# Which biaxial strain in the (0001) plane brings GaBPN (P-6m2) to the target in-plane stress?

At which biaxial strain in the (0001) plane does the in-plane stress of GaBPN (P-6m2) come to -11.75 GPa, within 1.00 GPa? We answer this with CHGNet 0.3.0+D3(BJ) calculations in the chgnet package. Calculations are only available at the following settings: -2.4, -1.2, +1.2 and +2.4 %.

We start at +1.2 %, which gives 4.54 GPa. So far the result is too high. We know that more stretching needs more tensile stress, and that points the search toward -2.4 %. The run with -2.4 % gave -11.88 GPa. That is inside the tolerance for a target of -11.75 GPa, so we stop after two runs. If we interpolate between the runs, the value of exactly -11.75 GPa lies at about -2.37 %.